At which biaxial strain in the (0001) plane does the density of SiGe7C8 (P3m1) reach 5.078 g/cm³, within 0.010 g/cm³? To answer this I ran calculations with GFN1-xTB in tblite. Please keep in mind that the runs are restricted to -1.6, -0.8, 0, +0.8 and +1.6 %.

The first run, at 0 %, gave 4.976 g/cm³. It is known that stretching a crystal usually lowers its density. As the value was too low, the next run used -0.8 %, and the result was 5.045 g/cm³. Since the last step helped but did not go far enough, I continued to -1.6 %, which gave 5.118 g/cm³. The target of 5.078 g/cm³ falls between the results for the neighbouring settings -1.6 % and -0.8 %. Since neither result is within the tolerance, no setting qualifies. The best available is -0.8 %, with 5.045 g/cm³, and a linear estimate between the two results gives about -1.16 %.

The following table summarises each run in turn, from first to last.

```
strain (%)  density (g/cm³)
0                     4.976
-0.8                  5.045
-1.6                  5.118
```